Out of 9 crystals that contain iron, I wanted one whose band gap came to 2.32 eV within 0.10 eV. I ran HSE06 calculations in the unnamed code, one candidate after another. The structures were not relaxed in these runs, as that had already been done with rVV10.

I already had the mean atomic mass for all candidates:

```
candidate   structure  mean atomic mass (u)
Mg2FeBr5Cl       P3m1                    60
FeCl3             R-3                    41
NbFeSe2S2       P-6m2                    62
Cd2FeBr5Cl       P3m1                    80
VFeP2S6            C2                    36
FeNiH4O4         P2/m                    18
MnFeH4O4         P2/m                    18
NbFeS4          P-6m2                    46
FeH2O2          P-3m1                    18
```

Among crystals that contain iron, earlier results showed mean atomic mass and band gap mostly moving in opposite directions: a higher mean atomic mass usually meant a smaller band gap. This guided the choice. First I calculated NbFeS4. Its band gap was 0.00 eV. Too low, so I moved to a lower mean atomic mass and tried MnFeH4O4, whose mean atomic mass is 18 u. The result was 2.48 eV. The result was above the target, so the next candidate needed a higher mean atomic mass. I chose VFeP2S6 (36 u), which gave 2.32 eV. Since that was close enough to 2.32 eV, this crystal was the one sought.